A crystal with a minimum direct gap of 0.45 eV, to within 0.10 eV, is to be found among 8 crystals of 5 elements. Each candidate is calculated in turn with MS2 in GPAW 26.7.0. Relaxation of the crystal structures had been carried out with r2SCAN in advance.

The following table gives the known mean atomic mass of each candidate.

```json
[
  {"candidate": "NaLiHf4Bi2O12", "structure": "Pm", "mean atomic mass (u)": 67.7},
  {"candidate": "Cs2K3NaTeO2", "structure": "P-4m2", "mean atomic mass (u)": 62.9},
  {"candidate": "SrCaZrHfO6", "structure": "F-43m", "mean atomic mass (u)": 49.3},
  {"candidate": "KPH2SO3", "structure": "Cm", "mean atomic mass (u)": 19.0},
  {"candidate": "Cs2K3AgTeO2", "structure": "P-4m2", "mean atomic mass (u)": 72.3},
  {"candidate": "ZnCu2GeSe2S2", "structure": "Fmm2", "mean atomic mass (u)": 60.9},
  {"candidate": "KPTeH2O3", "structure": "Cm", "mean atomic mass (u)": 31.0},
  {"candidate": "NaHfNbPbO6", "structure": "F-43m", "mean atomic mass (u)": 59.8}
]
```

A trend known from earlier results for crystals of 5 elements was used: a higher mean atomic mass mostly goes with a smaller minimum direct gap. The search begins with KPTeH2O3, which gives 3.66 eV. The last value lies above the target. Moving to a higher mean atomic mass, Cs2K3NaTeO2 (62.9 u) is calculated, and 0.39 eV is obtained. The target 0.45 eV is thereby met, so this crystal was taken as the one looked for.